The search determines the strain along [001] under uniaxial stress at which the transverse strain of SnSiO4 (Cmmm) reaches 0.32 % to within 0.03 %, using PBEsol calculations in GPAW. The runs are restricted to -1, -0.5, +0.5 and +1 %.

At -0.5 % the result is 0.16 %. With the current value too low, the search moves to -1 %, because a crystal that is stretched in one direction usually shrinks across it. This setting gives 0.31 %. The target of 0.32 % is thus met within the tolerance.